# A search over the strain along [100] under uniaxial stress for a target band gap of BiI (C2/m)

I ask at which strain along [100] under uniaxial stress the band gap of BiI (C2/m) reaches 0.574 eV, within 0.006 eV, and answer this with PBE+D3(BJ) calculations in VASP 6.6.1. The settings available to me were 0, +1, +2 and +3 %, and I have no results in between.

I begin at +3 %, where I find 0.647 eV.

My first result, obtained at one limit of the settings, exceeded the target. With only one direction left to explore, I ran +2 % next and obtained 0.614 eV.

The last two runs, joined by a straight line, put the target at roughly +0.8 %. At +1 %, the nearest available setting, I find 0.577 eV.

This matches the target of 0.574 eV within the tolerance, so I stopped the search after three runs.